We ask at which isotropic strain the volume per atom of BeTe (zinc blende) reaches 21.3 Å³, within 0.1 Å³, and answer with r2SCAN calculations in the unnamed code. Here the calculation accepts only a few settings, namely -2, -1, -0.5 and 0 %.

We begin at 0 %, which gives 22.6 Å³. So far the result is too high. We know that a stretched lattice has more volume per atom. This points us to −0.5 %, and the run there gives 22.3 Å³.

We fit a straight line to the last two runs and read off about −2.17 %. The run at −2 %, nearest to that, gives 21.3 Å³. We stop here: −2 % gives 21.3 Å³, close enough to 21.3 Å³, and the search takes three runs.

The following table gathers each of these runs in the sequence we performed them.

\begin{tabular}{lr}
\hline
strain (\%) & volume per atom (Å³) \\
\hline
0 & 22.6 \\
-0.5 & 22.3 \\
-2 & 21.3 \\
\hline
\end{tabular}